Screening crystals that contain lithium for a chosen band gap

We are looking among 8 crystals that contain lithium for one with a band gap of 7.57 eV, give or take 0.30 eV. Each candidate is calculated separately with HSE06+D3(BJ) in VASP 6.6.1. The crystal structures were relaxed beforehand with r2SCAN, a different method from the one used here. Listed below is the known mean atomic mass for each of the candidates.

```
candidate      structure  mean atomic mass (u)
Li2AgBi            F-43m                    83
Li3PO4              Pnma                    14
LiCl            wurtzite                    21
Li3Bi              Fm-3m                    57
Li4Ag2BiSb         P-4m2                    72
Li2AgSb            F-43m                    61
LiGe2N3           Cmc2_1                    32
LiZnAs      half-Heusler                    49
```

We can use what is known for crystals that contain lithium. In earlier results, those with a higher mean atomic mass mostly had a smaller band gap, so that is how we pick.

1. We start with Li3PO4: 7.89 eV.
2. Too high. We move to a higher mean atomic mass and take LiCl, with 21 u, which gives 7.40 eV.

So this crystal is the one we were looking for.